## Crystals that contain gallium: identification of a crystal with a specified band gap

Target: band gap of 1.568 eV, within 0.070 eV, among 11 crystals that contain gallium. Method PBE+D3, program CP2K, one candidate per run. Prior to these calculations, all structures had been relaxed with PBEsol. The mean atomic mass, already known, is listed for each candidate:

<table>
<tr><th>candidate</th><th>structure</th><th>mean atomic mass (u)</th></tr>
<tr><td>AlGaIn2O6</td><td>P-3m1</td><td>42.2</td></tr>
<tr><td>ZnGaAuO4</td><td>R3m</td><td>56.6</td></tr>
<tr><td>BaLiGaP2</td><td>I-4m2</td><td>55.2</td></tr>
<tr><td>GaP</td><td>zinc blende</td><td>50.3</td></tr>
<tr><td>AlGaInAs3</td><td>Imm2</td><td>72.7</td></tr>
<tr><td>LiGa3Tl3Bi</td><td>P4mm</td><td>129.8</td></tr>
<tr><td>AlGaIn2Se6</td><td>P-6m2</td><td>80.0</td></tr>
<tr><td>Ga3AlN4</td><td>P3m1</td><td>36.5</td></tr>
<tr><td>Ga2TeS2</td><td>I4/mmm</td><td>66.2</td></tr>
<tr><td>Al2Ga2B3As7</td><td>I-4m2</td><td>53.6</td></tr>
<tr><td>Ba2Ga2HgO6</td><td>R-3m</td><td>64.6</td></tr>
</table>

In earlier results for crystals that contain gallium, the band gap is mostly smaller where the mean atomic mass is higher. This was taken as a guide for the search among crystals that contain gallium.

Ba2Ga2HgO6 is calculated first: 0.717 eV. The value falls short of the target. A lower mean atomic mass is chosen, that of Ga3AlN4 (36.5 u), giving 2.324 eV. A straight line through the last two results puts the target at a mean atomic mass of about 49.7 u. Of those left, GaP comes nearest (50.3 u) and gives 1.605 eV. This crystal is the one sought, and the search ends here.